## A search by minimum direct gap among films that contain aluminium

Calculations with LDA in VASP, one candidate at a time, should find which of 14 films that contain aluminium has a minimum direct gap of 0.59 eV within 0.10 eV.

For each candidate, the mean nearest-neighbour distance is already known from earlier calculations:

```
candidate          crystal structure                    film  mean nearest-neighbour distance (Å)
ScAlO3(11-20)                    R-3                  10.0 Å                                 1.89
AlGa2P3(11-20)                  P3m1                   5.7 Å                                 2.32
TaAlO4(100)                    I-4m2                   7.6 Å                                 1.85
AlN(10-10)                  wurtzite                  10.7 Å                                 1.83
AlIn4As2P3(11-20)                R3m                   6.2 Å                                 2.48
InAlN2(110)                    I-42d                   8.2 Å                                 1.90
AlIn2Sb2As(010)                 Imm2                  19.8 Å                                 2.60
Al2O3(0001)                        –  9 Å, Al at the surface                                 1.78
LuScAlN3(010)                   Imm2                   9.0 Å                                 2.12
AlGaO3(001)                     C2/m                  22.0 Å                                 1.83
AlP(10-10)                  wurtzite                  13.3 Å                                 2.32
ScZnAlO4(11-20)                  R3m                   6.4 Å                                 1.87
AlGa4P5(11-20)                   R3m                   5.7 Å                                 2.32
AlIn2As2P(010)                    Cm                   4.1 Å                                 2.40
```

Earlier results for films that contain aluminium guide the search. In these crystals, the minimum direct gap is mostly smaller when the mean nearest-neighbour distance is larger. For ScZnAlO4(11-20), the first candidate, the calculated minimum direct gap is 3.27 eV. Too high, so we pick a crystal with a larger mean nearest-neighbour distance, namely AlIn2As2P(010) at 2.40 Å. It yields 1.75 eV. The result lies above the target. We therefore turn to AlIn2Sb2As(010), whose mean nearest-neighbour distance of 2.60 Å is larger, and obtain 0.35 eV. The last two points, on a straight line, place the target near a mean nearest-neighbour distance of 2.57 Å. We choose AlIn4As2P3(11-20), whose mean nearest-neighbour distance of 2.48 Å comes closest, and obtain 0.61 eV. This crystal is therefore the one the search looks for.